Which of 14 crystals that contain zinc has a formation energy of -1.131 eV/atom, within 0.090 eV/atom? I calculated the formation energy with PBE in GPAW, one candidate at a time.

Here is the mean atomic mass of each candidate, known in advance:

```
candidate,structure,mean atomic mass (u)
Zr2ZnInNi,Cmmm,84.27
ZnCd5Se5S,Pm,87.86
ZrZnO3,C2/m,40.92
Mg5Zn3SeS7,P3m1,38.82
MgZn2O3,P6_3mc,33.84
Mg4Zn4TeSe7,Pm,64.95
ZnSn2O3,Cm,58.47
Mg2ZnSiO5,Cmme,24.67
MnZnS2,P3m1,46.11
Y2ZnRh,P4/mmm,86.53
Ca2ZnPt,Amm2,85.15
MgZn5Sn2Te8,P3m1,100.59
YZn2Cu,Heusler,70.80
Zn5Pb,R32,89.02
```

Earlier results offer a useful hint for crystals that contain zinc. Those with a higher mean atomic mass mostly also have a higher formation energy, so I chose with that in mind. First up is YZn2Cu, with a formation energy of -0.229 eV/atom. Since the value is too high, I chose ZrZnO3, with a mean atomic mass of 40.92 u, which is lower. The result is -2.577 eV/atom. A linear estimate points to a mean atomic mass of roughly 59.32 u. Among the remaining crystals, ZnSn2O3 is closest at 58.47 u, and its result is -1.206 eV/atom. So this is the crystal the search was meant to find.